The question for this part of the work was at what pressure the mean nearest-neighbour distance of LaOs4Sb12 (Im-3) comes to 2.676 Å, within 0.002 Å. We answered it with r2SCAN calculations in VASP. The calculations could only be carried out at 0, 2, 4, 6 and 8 GPa, so the answer has to be read from these settings.

The search opened with a run at 0 GPa, which gave 2.688 Å. The value obtained so far was too high, and since pressure usually brings the atoms closer together, the search moved to 4 GPa, which gave 2.662 Å.

Drawing a straight line through the two most recent results puts the target near 1.8 GPa. We therefore chose 2 GPa, which is as close as the settings allow, and found 2.675 Å. The result matches the target of 2.676 Å within the tolerance, and with three runs made the search was finished.